For Li2O (antifluorite), the share of Li replaced by Na giving a band gap of 3.8 eV, with a tolerance of 0.2 eV, was searched for. The calculations were carried out at the PBEsol level using Quantum ESPRESSO. Only the settings 0, 25, 50, 87.5 and 100 % can be used for the runs.

At 87.5 %, a value of 2.1 eV was obtained in the first run.

With the value below the target and only one run available, a second point was required. At 25 %, 3.8 eV was obtained.

The search was concluded at 25 %, where 3.8 eV meets the target of 3.8 eV. Altogether, two runs were needed.